The pressure that brings the lattice parameter a of LaMgScO4 (I4mm) to 3.87 Å ± 0.01 Å is sought, using PBE in CP2K 2026.2. Calculations can be set up at 0, 2, 4 and 8 GPa and at no other settings.

The search begins at 2 GPa, with a result of 3.85 Å. Pressure usually shortens the lattice parameters. As the value is too low, 0 GPa is the next setting to try. It gives 3.87 Å. The target is met within the tolerance, which ends the search.